The goal is a band gap of 2.6 eV for Zn2Cd2SeS3 (R3m), within 0.1 eV. The setting varied is the thickness of a film with (11-20) faces. Calculations use r2SCAN in the unnamed code. Runs are possible only at the following settings: 4, 6, 8 and 10 Å.

Run one uses 6 Å. It yields 2.3 eV.

Since the value is too low, the setting has to change. Which way to change it is unknown after one run. The run at 10 Å gives 2.1 eV.

The direction was wrong. A run at 4 Å, on the opposite side, follows. The result is 2.7 eV.

The result matches the target of 2.6 eV within the tolerance. No further runs are needed.

The table below lists all runs described above, in the order in which they were made.

```
thickness (Å),band gap (eV)
6,2.3
10,2.1
4,2.7
```